Which of 15 crystals of space group P-1 has a formation energy of -2.8672 eV/atom, to within 0.1000 eV/atom? We calculate the formation energy with PBE in CP2K, one candidate at a time. Earlier calculations have already provided the volume per atom for all candidates. They are collected in the following table.

```
candidate,volume per atom (Å³)
LuGaAg2O4,14.3
Ba3Sn2B6O16,13.1
Rb4SnO4,23.9
CaZrC4,13.3
Ba3Ge2B6O16,12.5
Zr7As4O8,16.9
ZrTi2NbO8,11.7
RbSb2S4,29.6
WMo3,15.8
Ta2NbWO8,11.7
Ba2NaCu2AgO4,19.5
TiWMoSnS8,21.3
Zr2HfSnO8,13.0
LaYH2O4,12.5
Pb10TeSeS8,28.5
```

To choose the next candidate, we use a trend seen in earlier results for crystals of space group P-1: where the volume per atom is larger, the formation energy is mostly higher as well.

The first candidate is Zr7As4O8, and its formation energy comes out as -2.2722 eV/atom. Since we are above the target, we choose a crystal with a smaller volume per atom. CaZrC4, at 13.3 Å³, gives -0.0485 eV/atom. For CaZrC4, the result went the wrong way despite the rule of thumb. Clearly the volume per atom does not decide everything, and the search goes on. Since we are above the target, we choose a crystal with a smaller volume per atom. ZrTi2NbO8, at 11.7 Å³, gives -2.9601 eV/atom. This is the crystal we were looking for, and the search ends here after three runs.